## The search for a given mean nearest-neighbour distance among crystals that contain fluorine

Among 10 crystals that contain fluorine, one with a mean nearest-neighbour distance of 1.60 Å within 0.04 Å is sought. Candidates are calculated one after the other with rev-vdW-DF2 using Quantum ESPRESSO.

The table below gives the mean atomic mass of the candidates, known before the search begins.

| candidate | mean atomic mass (u) |
|---|---|
| SF6 (Im-3m) | 20.86 |
| AgF2 (Pbca) | 48.62 |
| GePbI2F2 (R-3m) | 95.27 |
| NbAlF8 (Amm2) | 27.19 |
| BeCdH2F2 (Cmmm) | 26.91 |
| GeF2 (rutile) | 36.88 |
| SnH4N2F2 (C2/m) | 20.97 |
| TlF (P4/nmm) | 111.69 |
| PTeF (P-6m2) | 59.19 |
| As2I2F11 (C2) | 40.84 |

The choice of candidates draws on earlier results for crystals that contain fluorine, which indicate that a higher mean atomic mass mostly goes together with a larger mean nearest-neighbour distance. For NbAlF8, the first crystal considered, the mean nearest-neighbour distance comes out as 1.78 Å. The result is above the target, which points to a crystal with a lower mean atomic mass. For SnH4N2F2, with a mean atomic mass of 20.97 u, the value obtained is 1.32 Å. A linear estimate from the last two results puts the target near a mean atomic mass of 24.76 u. The closest remaining candidate is BeCdH2F2 (26.91 u), which yields 1.59 Å. As this value is within the tolerance of the target, the search is concluded, and this crystal is the one sought.